### Tuning the mean nearest-neighbour distance of MgO (wurtzite) by biaxial strain in the (11-20) plane

Using MACE 0.3.16 with MACE-MPA-0, we search for the biaxial strain in the (11-20) plane giving MgO (wurtzite) a mean nearest-neighbour distance of 1.9759 Å, within 0.0020 Å. Runs can only be done at -3, -1.5, 0, +1.5 and +3 %.

At 0 %, the first result is 1.9862 Å.

It is known that stretching a crystal usually moves its atoms apart. As the current value is too high, the search moves to -1.5 % and obtains 1.9752 Å.

This lies within the tolerance of the target, so the search ends after two runs.

An interpolation between runs gives about -1.40 % for exactly 1.9759 Å.